## Dependence of the volume per atom of NbRu3 (Cu3Au type) on biaxial strain in the (001) plane

The question is which biaxial strain in the (001) plane gives NbRu3 (Cu3Au type) a volume per atom of 14.16 Å³, allowing 0.01 Å³. It is settled by PBEsol calculations in VASP. The data cover the settings -2.4, -1.6, -0.8 and 0 % and no others.

Starting at 0 % yields 14.27 Å³. The value so far is too high. Since stretching a crystal usually gives it more volume, the next setting is -1.6 %, on the side this points to. It gives 14.06 Å³. Drawing a straight line through the two latest results puts the target near -0.84 %. At -0.8 %, the nearest setting, the result is 14.17 Å³. With that, the result lies within the tolerance, and the search stops after three runs.